The question is at which biaxial strain in the (001) plane the density of TiNiSiGe (Pm) reaches 6.09 g/cm³, within 0.01 g/cm³. Calculations with PBEsol in VASP 6.6.1 answer it. Runs are available only at the following settings: -0.8, 0, +0.8 and +1.6 %.

Run one is at 0 %. It gives 6.18 g/cm³. The value so far is too high. It is known that stretching a crystal usually lowers its density. The next setting is chosen on the side this points to. That setting is +1.6 %. It gives 6.08 g/cm³.

This value counts as a match for the target of 6.09 g/cm³. The search ends here. Interpolation between the runs puts exactly 6.09 g/cm³ at about +1.440 %.